### Search among crystals of space group P2_1/m for a target maximum zone-centre phonon frequency without LO shift

Among 16 crystals of space group P2_1/m, a crystal with a maximum zone-centre phonon frequency without LO shift of 1144.5 cm⁻¹, within 100.0 cm⁻¹, is sought. Each maximum zone-centre phonon frequency without LO shift comes from a PBE+D3(BJ) calculation in VASP, done one candidate after another.

The mean atomic mass of each candidate is already known and is listed below.

```json
[
  {"candidate": "ZnSn2O3", "mean atomic mass (u)": 58.47},
  {"candidate": "V2O5", "mean atomic mass (u)": 25.98},
  {"candidate": "LiHO", "mean atomic mass (u)": 7.98},
  {"candidate": "ZnSnO2", "mean atomic mass (u)": 54.02},
  {"candidate": "RbHO", "mean atomic mass (u)": 34.16},
  {"candidate": "MgHgI4", "mean atomic mass (u)": 122.08},
  {"candidate": "ZrS3", "mean atomic mass (u)": 46.85},
  {"candidate": "TiS3", "mean atomic mass (u)": 36.01},
  {"candidate": "GeSeS", "mean atomic mass (u)": 61.22},
  {"candidate": "In2SeS", "mean atomic mass (u)": 85.17},
  {"candidate": "CdSCl", "mean atomic mass (u)": 59.97},
  {"candidate": "HfTiN2Cl2", "mean atomic mass (u)": 54.21},
  {"candidate": "HfSeS", "mean atomic mass (u)": 96.51},
  {"candidate": "HfS3", "mean atomic mass (u)": 68.67},
  {"candidate": "NaHO", "mean atomic mass (u)": 13.33},
  {"candidate": "Al2SeS", "mean atomic mass (u)": 41.25}
]
```

For crystals of space group P2_1/m, earlier results indicate that the maximum zone-centre phonon frequency without LO shift is mostly lower where the mean atomic mass is higher, which informs the choice of candidate. The search begins with HfSeS, which gives 311.2 cm⁻¹. Since the result is too low, In2SeS is chosen for its lower mean atomic mass (85.17 u). It gives 283.8 cm⁻¹. Contrary to the rule of thumb, the value for In2SeS is further from the target, so more than mean atomic mass matters. The search proceeds. GeSeS follows, as its mean atomic mass of 61.22 u is lower and the last result was too low. The result is 346.0 cm⁻¹. Al2SeS follows, as its mean atomic mass of 41.25 u is lower and the last result was too low. The result is 473.8 cm⁻¹. Too low. Next comes V2O5, whose mean atomic mass is lower at 25.98 u, and it gives 1083.8 cm⁻¹. With the target of 1144.5 cm⁻¹ met within the tolerance, this crystal is the one that was looked for.